### Effect of share of Co replaced by Ir on the bulk modulus of GaCo (CsCl type), with a target value in view

At which share of Co replaced by Ir does the bulk modulus of GaCo (CsCl type) reach 236.3 GPa, within 4.0 GPa? I answer this with PBEsol calculations in VASP. Available settings: 0, 25, 50, 75 and 100 %. Calculations at other settings are not possible.

I start at 0 % and obtain 202.0 GPa. My first run used the setting at one end of the range, and its result came out too low. That leaves only settings on one side, so I ran 50 % next, which gives 216.6 GPa. The value moved the right way but stopped short, so I try 75 %, further along. It gives 228.4 GPa. Fitting a straight line to the last two runs, I expect the target near 92 %. The run at 100 %, the nearest option, gives 246.3 GPa. Outcome: no suitable setting. 75 % and 100 % are neighbouring settings whose results enclose 236.3 GPa, but each misses the tolerance. Best of the two is 75 % (228.4 GPa). By linear interpolation the target would be met at about 86 %.

Below are the runs described above, listed from first to last.

| share replaced (%) | bulk modulus (GPa) |
|---|---|
| 0 | 202.0 |
| 50 | 216.6 |
| 75 | 228.4 |
| 100 | 246.3 |